**Effect of pressure on the mean nearest-neighbour distance of Ti2NbMoN4 (P4/mmm)**

The pressure is varied until the calculated mean nearest-neighbour distance of Ti2NbMoN4 (P4/mmm) comes within 0.0007 Å of 2.1092 Å. All runs use PET-OMat-S in UPET. Runs are restricted to the settings 0, 2, 4, 6 and 8 GPa.

The initial run is made at 0 GPa and gives 2.1230 Å. At this stage the result was too high. It is known that pressure usually brings the atoms closer together. Accordingly, the search moved to 4 GPa, where the calculated value was 2.1160 Å. Drawing a straight line through the two latest results gives about 7.9 GPa for the target. The run is made at 8 GPa, the nearest available setting, and yields 2.1089 Å. This result lies within the tolerance, and the search ended.